Searching among films that contain indium for a target ionisation energy

This section seeks, among 12 films that contain indium, one whose ionisation energy is 6.18 eV within 0.06 eV. Each candidate is calculated in turn with PBE+D3 in VASP 6.6.1. Before these calculations, all structures were relaxed with PBEsol.

Earlier calculations give the band gap of each candidate, as listed below.

| candidate | crystal structure | film | band gap (eV) |
|---|---|---|---|
| AlGaInSb3(100) | Imm2 | 8.9 Å | 0.640 |
| AlGaInN3(100) | P2_1 | 14.7 Å | 1.472 |
| InCu3O2(0001) | R-3m | 13.0 Å | 0.296 |
| InN(110) | zinc blende | 14.1 Å | 0.327 |
| GaInSbAs(11-20) | P3m1 | 8.6 Å | 0.995 |
| InAuTe2(11-20) | R3m | 9.1 Å | 0.768 |
| In2AsP(11-20) | R3m | 8.5 Å | 1.098 |
| In2CdSe4(101) | I-42m | 5.2 Å | 1.381 |
| AlIn2Sb2As(11-20) | P3m1 | 8.9 Å | 0.898 |
| GaInO3(0001) | R-3 | 18.8 Å | 1.752 |
| AlIn4As3P2(100) | I-4m2 | 8.4 Å | 1.151 |
| AlInS3(11-20) | R3c | 12.6 Å | 1.097 |

Among films that contain indium, a larger band gap has mostly gone with a higher ionisation energy in earlier results, and the choice of candidates follows this. Starting with GaInSbAs(11-20), the calculation gives 4.84 eV. The result is too low, so the next candidate should have a larger band gap: GaInO3(0001), at 1.752 eV, which gives 6.16 eV. The tolerance is satisfied, which identifies this crystal as the one the search was looking for.